### Selection of a crystal by maximum zone-centre phonon frequency without LO shift from crystals of the CsCl type

Which of 13 crystals of the CsCl type comes to a maximum zone-centre phonon frequency without LO shift of 77.52 cm⁻¹, within 6.00 cm⁻¹, was determined through successive r2SCAN calculations in the unnamed code, one candidate per run.

For each candidate, the volume per atom had already been calculated. These values are as follows.

| candidate | volume per atom (Å³) |
|---|---|
| CdAg | 18.688 |
| ThLa | 34.214 |
| NbW | 16.804 |
| AlNi | 11.739 |
| ZrRu | 17.320 |
| LuHg | 23.696 |
| ZnCu | 12.436 |
| WMo | 15.760 |
| ThAs | 24.322 |
| ThBi | 30.561 |
| MgAu | 17.486 |
| ThSb | 28.852 |
| ThP | 22.513 |

For crystals of the CsCl type, earlier calculations indicate that the maximum zone-centre phonon frequency without LO shift is mostly lower where the volume per atom is larger. The search made use of this.

The search begins with NbW, which gives 232.87 cm⁻¹. The value being too high, the search turns to ThLa, which has a larger volume per atom (34.214 Å³). Its calculated value is 77.68 cm⁻¹. This crystal is therefore the one that was sought, and the search ended there.